Using UPET and PET-OMat-S, we sought the biaxial strain in the (0001) plane at which the mean nearest-neighbour distance of LiAlO2 (R-3m) comes to 1.9657 Å, with a tolerance of 0.0010 Å. The possible settings are -1, -0.5, 0, +0.5 and +1 %, and no others.

The run at 0 % comes first and gives 1.9773 Å.

So far the result is too high, and stretching a crystal usually moves its atoms apart. The search therefore moves to -0.5 %, with 1.9716 Å.

From a straight line through the last two runs, the estimate is -1.02 %. The run at -1 %, nearest to it, gives 1.9658 Å.

That matches 1.9657 Å within tolerance, so the search stops here, after three runs.

The table lists every run above in order.

| strain (%) | mean nearest-neighbour distance (Å) |
|---|---|
| 0 | 1.9773 |
| -0.5 | 1.9716 |
| -1 | 1.9658 |